## Matching a wanted minimum direct gap among crystals of three elements

This search runs through 14 crystals of three elements, one PBE calculation in GPAW at a time, until a minimum direct gap of 2.89 eV, within 0.20 eV, turns up. We take the structures as relaxed with PBEsol and do not relax them again.

We already know the mean atomic mass for all candidates. Here are the values.

```
candidate         mean atomic mass (u)
Ag2BrCl (R-3m)                   82.77
TiSi3O8 (C2)                     21.68
CaSO4 (F-43m)                    22.69
YTaO4 (C2/c)                     55.64
Mg2ZnO3 (C2/m)                   27.00
HfSn2O6 (I4/mmm)                 56.88
HfSi2O6 (C2)                     36.74
LuAlO3 (P-3m1)                   49.99
Na2CuP (Cmcm)                    35.12
MgCdS2 (Cm)                      50.21
ScGaN2 (R-3m)                    35.67
ScBiH6 (Fm-3m)                   32.50
InCuO2 (R-3m)                    52.59
ZrSi5N8 (I-4)                    24.55
```

Among crystals of three elements, a higher mean atomic mass mostly goes with a smaller minimum direct gap, according to earlier results. The search uses this to pick its next candidate.

1. We begin with ZrSi5N8, which gives 3.42 eV.
2. To bring the value down, we try ScBiH6, with a mean atomic mass of 32.50 u, which is higher. It returns 1.82 eV.
3. The last two results, joined by a straight line, suggest a mean atomic mass of about 27.18 u. Among those left, Mg2ZnO3 (27.00 u) fits best. Its result is 3.08 eV.

With that, the search finds its crystal and ends.